Matching a set formation energy within crystals that contain molybdenum

We look among 11 crystals that contain molybdenum for one whose formation energy is -0.5838 eV/atom, to within 0.0200 eV/atom. Each candidate is calculated separately with PBE+D3(BJ) in GPAW. The mean atomic mass is known for all candidates. Here it is:

```
candidate   structure  mean atomic mass (u)
Mo3Te2Se3S         Cm                 90.22
Mo2Se3S         P-6m2                 76.81
WMoSe4         Pmn2_1                 99.28
NbMo3Se8         Pmm2                 84.38
Mo4Se3S5           Pm                 65.08
W2MoSe3S3          Cm                 88.52
Re2Mo2SeS7       P3m1                 72.31
WMo3Se7S         P3m1                 88.05
TiMo2Se3S3       P3m1                 63.65
MoTeSe         P6_3mc                100.84
ReMoSe4         P-3m1                 99.67
```

Earlier results for crystals that contain molybdenum show that those with a higher mean atomic mass mostly have a higher formation energy. That guides the choice here.

1. TiMo2Se3S3 first. Its formation energy is -0.9371 eV/atom.
2. The result is below the target, so we move to a higher mean atomic mass. Mo3Te2Se3S has 90.22 u and gives -0.5870 eV/atom.

This crystal meets the condition, and the search ends here.